This search covers 10 crystals of four elements. The goal is a bulk modulus of 153.45 GPa within 6.00 GPa, and we calculate candidates one at a time using SevenNet-0+D3(BJ) in SevenNet.

The table below lists the mean nearest-neighbour distance for each candidate, taken from earlier calculations.

| candidate | mean nearest-neighbour distance (Å) |
|---|---|
| Si6GeSnO16 (C2/m) | 1.797 |
| ScSbTeSe2 (R3m) | 2.754 |
| KScSn2O6 (Amm2) | 2.101 |
| HfTiPb2O6 (Amm2) | 2.032 |
| ZnGaTlO4 (R3m) | 2.022 |
| ScAl2InO6 (P2_1/c) | 1.841 |
| BaLiGaF6 (P-31c) | 2.016 |
| LaTaSi2O8 (I-4m2) | 1.746 |
| BiSbTeSe2 (R3m) | 2.899 |
| Y2TaNbO8 (P-1) | 2.027 |

Past results for crystals of four elements point the way: a larger mean nearest-neighbour distance has mostly come with a lower bulk modulus, and the choice follows from that.

1. To start, we calculate BiSbTeSe2 and get 44.97 GPa.
2. Too low a value calls for a smaller mean nearest-neighbour distance. The candidate HfTiPb2O6, with 2.032 Å, is calculated next and gives 122.83 GPa.
3. Below the target. ScAl2InO6 has a smaller mean nearest-neighbour distance, 1.841 Å, and gives 147.74 GPa.

That fits the target of 153.45 GPa, so this crystal is the answer.